Target: a minimum direct gap of 1.782 eV for HfS2 (CdI2 type), within 0.006 eV. Calculations with rev-vdW-DF2 in VASP 6.6.1 search over strain along [1-100] under uniaxial stress. The search is limited to runs at 0, +1, +2 and +3 %.

Run one: 0 %, with 1.793 eV. The first run used the extreme setting and gave a value that is too high, so only settings on one side remain. The next is +2 %, which gives 1.715 eV. The target lies between the results at 0 % and +2 %, so +1 % is next. It gives 1.779 eV. The result lies within tolerance, and the search is complete after three runs.